Searching among crystals of space group Cm for a given effective electron mass

Candidates from a set of 12 crystals of space group Cm are calculated in turn, with MS2 in VASP, until one has an effective electron mass within 0.020 mₑ of 0.112 mₑ. Relaxation of the structures was done separately, with r2SCAN, before the present calculations. Earlier calculations give the band gap for every candidate. The values are as follows.

```
candidate      band gap (eV)
MgCd6Te6Se             1.090
ZnCd6Te6Se             0.910
Zn2SeS                 2.022
Al3Ga3Sb4As2           0.716
Cd6HgTe6Se             0.590
Zn5HgTe6               1.038
Cd6SeS5                1.340
AlGaIn6N8              0.314
ZrSi4Ge2SnO16          3.033
Cd6TeS5                0.755
Ag2SbPS6               1.061
AlGa2SbAs2             0.958
```

Earlier results for crystals of space group Cm show that those with a larger band gap mostly have a larger effective electron mass. This guides the choice.

The first candidate is ZrSi4Ge2SnO16. Its effective electron mass comes out as 0.444 mₑ. This is too high, so a crystal with a smaller band gap is next: Zn2SeS, with 2.022 eV. It gives 0.156 mₑ. A value above the target calls for a smaller band gap. The choice is Cd6SeS5, whose band gap is 1.340 eV, and its result is 0.140 mₑ. Since the value is too high, the search moves to a smaller band gap. MgCd6Te6Se, with 1.090 eV, gives 0.101 mₑ. The search is complete. This crystal is the one that was looked for.